This section records a search for the biaxial strain in the (001) plane that brings the in-plane stress of GaP (zinc blende) to 2.07 GPa, with a tolerance of 0.20 GPa. All runs use PBEsol in VASP. Calculations are available only at the following settings: -1.5, -0.75, +0.75 and +1.5 %.

At −1.5 %, the first run yields −2.24 GPa. The next run uses +0.75 % and gives 1.04 GPa. This choice follows from the value so far being too low, since more stretching needs more tensile stress. A linear estimate from the last two runs puts the target at about +1.46 %. The closest setting available is +1.5 %, and it gives 2.02 GPa. That is close enough to 2.07 GPa, and no further runs are made. In total three runs were needed.